# Finding the right biaxial strain in the (001) plane for a chosen density of states near the Fermi level in ZrHfTa2Si4 (Pmm2)

We look for the biaxial strain in the (001) plane that gives ZrHfTa2Si4 (Pmm2) a density of states near the Fermi level of 0.522 states/eV per atom, within 0.009 states/eV per atom. Each run is a PBE calculation in VASP. Runs were possible at a fixed set of settings only. These were -2, -1, 0, +1 and +2 %.

The search begins at 0 %, with a result of 0.449 states/eV per atom. This falls short of the target. A single run cannot show the trend, so we test +1 %. It gives 0.439 states/eV per atom. The step took us further from the target. So we turn around and try -1 %. It yields 0.520 states/eV per atom. The target is reached, and the search ends after three runs.

The table below lists every run described above, in the order they were made.

| strain (%) | DOS within 0.2 eV of the Fermi level (states/eV per atom) |
|---|---|
| 0 | 0.449 |
| 1 | 0.439 |
| -1 | 0.520 |